# Dependence of the mean nearest-neighbour distance of Ga3InTeSe3 (P3m1) on biaxial strain in the (0001) plane

This search determines the biaxial strain in the (0001) plane that brings the mean nearest-neighbour distance of Ga3InTeSe3 (P3m1) to 2.544 Å (tolerance 0.001 Å). Each run is a PBE+D3(BJ) calculation in GPAW. Runs are available only at -1.5, -0.75, 0, +0.75 and +1.5 %.

A first calculation at -1.5 % yields 2.533 Å. The result so far is too low. Since stretching a crystal usually moves its atoms apart, the next run uses 0 %, which gives 2.544 Å. The result matches the target of 2.544 Å within the tolerance, so the search stops after two runs.